Dependence of the mean nearest-neighbour distance of AlIn3AsP3 (P3m1) on the strain along [0001] under uniaxial stress and choice of a working point

Target: a mean nearest-neighbour distance of 2.513 Å for AlIn3AsP3 (P3m1), within 0.001 Å, reached by adjusting the strain along [0001] under uniaxial stress. Method: PET-OMat-S, in UPET 0.3.1. Calculations are available only at the following settings: -0.75, 0, +0.75 and +1.5 %.

At 0 %, the starting point, the calculation gives 2.518 Å.

Because stretching a crystal usually moves its atoms apart, a result that is too high tells us which side to search next. The protocol takes −0.75 % and obtains 2.513 Å.

With this the target of 2.513 Å is met within the tolerance, and the search is complete.